## Adjusting share of Te replaced by Se to reach a target mean nearest-neighbour distance for Cd5Te4S (R3m)

Search over share of Te replaced by Se for Cd5Te4S (R3m): the mean nearest-neighbour distance should come to 2.76 Å within 0.01 Å. Calculations: PET-OMat-S, UPET. Calculations can be done at 0, 25, 62.5, 75 and 100 % only.

Starting at 0 %, the result is 2.78 Å. First run at an extreme setting: the value is too high. All remaining settings lie on one side of it. Next is 25 %, with a result of 2.72 Å. Neither 0 % nor 25 % gives a result within the tolerance, although the target of 2.76 Å lies between them and no setting lies between the two. The nearer result comes from 0 %: 2.78 Å. Interpolating linearly gives roughly 8 % for the setting that would hit the target.